Calculations with PET-OMat-S, run in UPET, are made one candidate at a time to find which of 11 films with (0001) faces that contain oxygen reaches a surface energy of 2.23 J/m², within 0.06 J/m². Below, the mean nearest-neighbour distance of each candidate is given as found in earlier calculations.

| candidate | crystal structure | film | mean nearest-neighbour distance (Å) |
|---|---|---|---|
| Ti2O3(0001) | R-3c | 7.0 Å | 1.92 |
| GeO2(0001) | P3_221 | 5.7 Å | 1.71 |
| TiNiO3(0001) | R-3 | 18.4 Å | 1.89 |
| VAlO3(0001) | R-3 | 13.6 Å | 1.91 |
| AlCoO3(0001) | R-3 | 4.3 Å | 1.76 |
| SiO2(0001) | P3_121 | 7.3 Å | 1.59 |
| LiNbO3(0001) | R-3 | 14.2 Å | 1.95 |
| Cu3AuO2(0001) | R-3m | 11.6 Å | 1.90 |
| TiZnO3(0001) | R-3 | 9.2 Å | 1.90 |
| ZnSnO3(0001) | R-3 | 19.1 Å | 2.03 |
| La2O3(0001) | P-3m1 | 6.0 Å | 2.43 |

Earlier results for films with (0001) faces that contain oxygen show that those with a larger mean nearest-neighbour distance mostly have a lower surface energy. This guides the choice of candidates. Calculating La2O3(0001) first gives a surface energy of 0.65 J/m². This is too low, so a crystal with a smaller mean nearest-neighbour distance is tried next: Ti2O3(0001), whose mean nearest-neighbour distance is 1.92 Å. It gives 1.23 J/m². The result lies below the target. The next candidate therefore has a smaller mean nearest-neighbour distance: SiO2(0001), at 1.59 Å, which gives 2.24 J/m². With this result, the search has found its crystal after three runs.